So, for ScAlO3 (R3c): which pressure brings its volume per atom to 10.00 Å³, to within 0.02 Å³? We'll work it out with rigid-ion Morse, using LAMMPS 22 Jul 2025. The runs are limited to 0, 2, 4 and 6 GPa, with nothing in between.

Our first run is at 0 GPa, and it comes out at 10.04 Å³. So far the result is too high. The physics helps here: pressure lowers the volume per atom. Following that, we pick 2 GPa, which comes out at 9.95 Å³. We end up between 0 GPa and 2 GPa, two adjacent settings whose results straddle 10.00 Å³. Neither is close enough. If we pick the nearer, that's 0 GPa at 10.04 Å³, and a straight line between the two results crosses the target at around 0.9 GPa.